Scandium-doped crystals screened by gap between filled and empty levels

Which of 9 scandium-doped crystals had a gap between filled and empty levels of 4.381 eV, to within 0.100 eV, was determined by calculating one candidate at a time with PBE in VASP 6.6.1.

The change in volume per atom of each candidate was known from earlier calculations and is listed in the table below.

```
candidate	crystal structure	defect	change in volume (%)
Y4ZrHfO10	Amm2	Sc-doped, cell of 32 atoms	-1.58
AlIn3N4	R3m	Sc-doped, cell of 32 atoms	-0.62
CuInS2	I-42d	Sc-doped, cell of 32 atoms	-0.42
Ba2HfTiO6	P4/mmm	Sc-doped, cell of 40 atoms	1.82
GaInN2	P3m1	Sc-doped, cell of 36 atoms	-0.58
ZrHfO4	P-4m2	Sc-doped, cell of 24 atoms	-0.11
Ba2SrTi3O9	Amm2	Sc-doped, cell of 30 atoms	1.26
Li4TiO4	Cmcm	Sc-doped, cell of 36 atoms	1.81
GaAlN2	P3m1	Sc-doped, cell of 48 atoms	1.45
```

For scandium-doped crystals, earlier results showed that the gap between filled and empty levels was mostly smaller where the change in volume per atom was larger. The search made use of this.

The first candidate, Sc-doped CuInS2, gave a gap between filled and empty levels of 0.230 eV. The result fell short of the target, and Sc-doped Y4ZrHfO10, whose change in volume per atom was -1.58 %, was chosen for its smaller change in volume per atom. It gave 4.387 eV. With this result, the crystal that had been sought was found after two runs.